The question here is which pressure gives Mn3Si (Pm-3n) a change in volume per atom of -2.1 %, within 0.1 %. I calculated it with PBEsol in VASP. The only settings available for runs are 2, 4, 6 and 8 GPa.

Starting at 4 GPa, I get -1.4 %.

Since the result is too high and I could not yet tell which way to move, I tried 6 GPa: -2.1 %. This lies within the tolerance, which ends the search after two runs.